Question: what pressure gives ZrSiS4 (I4_1/amd) a mean nearest-neighbour distance of 2.1933 Å, within 0.0010 Å? Runs at several settings with PBEsol in VASP 6.6.1 answer it. Only the following settings can be run: 0, 1, 2 and 4 GPa.

Run 1 is at 0 GPa. It gives 2.2073 Å.

Current value: too high. Because pressure usually brings the atoms closer together, the search moves toward 2 GPa. Result: 2.1937 Å. The result falls within the tolerance. No further runs are needed.